Calculations with r2SCAN in VASP are used to find at which biaxial strain in the (110) plane the volume per atom of NaBr (rock salt) equals 25.84 Å³, within 0.03 Å³. Calculations are available only at -1.5, -1, -0.5 and 0 %.

Starting at 0 %, the result is 26.09 Å³. The value found up to this point is too high. Stretching a crystal usually gives it more volume, so the search moves to −0.5 %, where the result is 25.91 Å³. The value came closer but not close enough, so the search continues further, at −1.5 %. It gives 25.53 Å³. The results at −1.5 % and −0.5 % bracket the target. The next setting, −1 %, lies between them and gives 25.74 Å³. The settings −1 % and −0.5 % are neighbours, and the target of 25.84 Å³ lies between their results, yet neither result falls within the tolerance. The closer of the two is −0.5 %, with 25.91 Å³. A straight line between the two results would reach the target at about −0.71 %.